Calculations with PET-OMAD-S in UPET serve to locate the share of Te replaced by S at which Cd2TeSe (R3m) reaches a lattice parameter c of 7.2991 Å, within 0.0200 Å. Runs are possible at 0, 33.3, 66.7 and 100 % only, so the answer has to be one of these settings.

With the setting at 0 %, the first result is 7.7197 Å. A value above the target came from the very first run, which used an extreme setting. Only the settings on the opposite side are left, and 66.7 % is tried next, giving 7.4190 Å.

From a linear estimate through the last two runs, the target lies near 93 %, so the next run is at 100 %, the closest setting available. It gives 7.3051 Å. With this value inside the tolerance, the search stops after three runs.